Target: a density of states near the Fermi level of 1.2 states/eV per atom (within 0.1 states/eV per atom) among 8 crystals that contain iridium. Candidates are calculated one at a time with PBE using VASP 6.6.1. Structures used here come from an earlier relaxation with LDA. Each candidate with its known mean atomic mass:

```
candidate   structure  mean atomic mass (u)
Al6CuIrMo        I4mm                 57.07
Au2PtIr         P-6m2                195.31
Pt3IrMo4         Pmm2                145.16
PdIrSiGe           Pm                 99.84
YIr2Si2        I4/mmm                105.90
CoIrRu           P3m1                117.41
NiPt2IrSi2       R-3m                116.21
NiIrGe2        Pmc2_1                 99.04
```

The candidates are crystals that contain iridium. Earlier results for crystals that contain iridium indicate that a higher mean atomic mass mostly comes with a higher density of states near the Fermi level, and this guides which candidate is tried.

1. Starting with NiIrGe2, the calculated density of states near the Fermi level is 0.3 states/eV per atom.
2. This is too low, so a crystal with a higher mean atomic mass is next: Pt3IrMo4, with 145.16 u. It gives 0.6 states/eV per atom.
3. The result falls short of the target. Next is Au2PtIr, whose mean atomic mass is higher at 195.31 u, and it gives 1.2 states/eV per atom.

This crystal is the one sought, and the search ends after three runs.